We sought the share of Mg replaced by Cd at which the density of MgZnSeS (P3m1) reaches 4.04 g/cm³, within 0.09 g/cm³, using PBE+D3(BJ)+U calculations in VASP. The calculations are limited to 0, 33.3, 66.7 and 100 %.

A first calculation at 0 % yielded 3.75 g/cm³.

Starting at the limit of the range, the first run gave too low a value. The remaining settings all lie on one side of it. Of these, 33.3 % comes next. Its run gives 4.22 g/cm³.

No available setting meets the tolerance. The results for 0 % and 33.3 %, two adjacent settings, lie on either side of 4.04 g/cm³. The better of these is 33.3 %, giving 4.22 g/cm³. Interpolating linearly between them, the target would be reached at about 21 %.